Runs with mBJ in VASP determine the biaxial strain in the (100) plane at which SiGeN2O (P2_1) has a minimum direct gap of 5.15 eV, within 0.02 eV. Before these calculations, a relaxation with PBE fixed the crystal structures. Runs are possible at 0, +0.75, +1.5 and +2.25 % only.

At 0 %, the first calculation gives 5.27 eV. The first result, from a setting at the end of the range, lies above the target. The remaining settings all lie on one side, and the search picks +1.5 % from them. This run returns 5.03 eV. A linear estimate from the last two runs puts the target near +0.75 %. The run at +0.75 %, the closest setting available, gives 5.16 eV. With this result inside the tolerance, the search concludes after three runs.